Among 12 crystals of space group P3m1, we looked for a crystal with a Young's modulus of 140.6 GPa, within 20.0 GPa. Each candidate was calculated separately with PET-MAD-S 1.6 in UPET 0.3.1.

The table below gives the volume per atom for each candidate, taken from calculations made earlier.

```
candidate   volume per atom (Å³)
ZnSiN2                     10.43
Cu4TeSeS2                  19.62
TaW2Mo2C5                  10.69
Hf2TiC2N                   11.49
CdSiAs2                    24.91
ZrTaNb4N6                  10.88
MgCd7Se2S6                 25.82
Cd2HgTeS2                  28.66
Ga2InN3                    12.75
Cd8Te4Se3S                 31.52
Cd2SiGeN4                  12.84
K2Mg2SbP                   34.83
```

Previous results for crystals of space group P3m1 pointed to a lower Young's modulus in those with a larger volume per atom, and this served as the guide for the search. The first candidate was K2Mg2SbP, whose Young's modulus came out at 31.3 GPa. That was too low, so a crystal with a smaller volume per atom came next: Cd2HgTeS2, whose volume per atom was 28.66 Å³. It gave 40.5 GPa. Since the value was too low, the next candidate had a smaller volume per atom. This was MgCd7Se2S6, with a volume per atom of 25.82 Å³, and it gave 42.6 GPa. The result was below the target, and we moved to a smaller volume per atom with Cu4TeSeS2 (19.62 Å³), which gave 43.6 GPa. The value fell short of the target, so the search turned to a crystal with a smaller volume per atom, Cd2SiGeN4 at 12.84 Å³. The result was 150.2 GPa. This was the crystal in question, found after five runs.